## Which of the crystals that contain manganese has the wanted maximum zone-centre phonon frequency without LO shift

Which of 15 crystals that contain manganese has a maximum zone-centre phonon frequency without LO shift of 247.61 cm⁻¹, within 20.00 cm⁻¹? The maximum zone-centre phonon frequency without LO shift is calculated with MACE-MPA-0 in MACE, one candidate at a time.

Each candidate's mean atomic mass is known from the start and appears in the following table.

```
candidate   structure  mean atomic mass (u)
Mn2FeSb         F-43m                 71.87
MnFeNi6          Pmm2                 57.87
MnFe3B4            Pm                 33.21
Mn2AlGa2         Cmmm                 55.26
Sr2ScMnO5F       Pmmm                 37.41
SmMn2Si2       I4/mmm                 63.28
Mn6AlAuC2      P4/mmm                 57.76
MnFeCoPt         P4mm                 91.20
MnRh        CsCl type                 78.92
Mn2Au          I4/mmm                102.28
MnCoPtGe        F-43m                 95.40
CaMnPBr        P4/mmm                 51.47
Ta2MnFe        P4/mmm                118.17
Mn3CrO8          C2/m                 28.73
MnGeO3            R3c                 35.11
```

To choose among the candidates, we use what earlier results for crystals that contain manganese show: a higher mean atomic mass mostly comes with a lower maximum zone-centre phonon frequency without LO shift.

The first calculation, for MnFe3B4, gives a maximum zone-centre phonon frequency without LO shift of 693.18 cm⁻¹. Because this is too high, we try MnCoPtGe, which has a higher mean atomic mass (95.40 u), and obtain 212.26 cm⁻¹. Joining the last two results by a straight line, the target falls at a mean atomic mass of roughly 90.83 u. Among those left, MnFeCoPt with 91.20 u is nearest, and its result is 252.98 cm⁻¹. That is within the tolerance of the target, and this crystal is the one we wanted.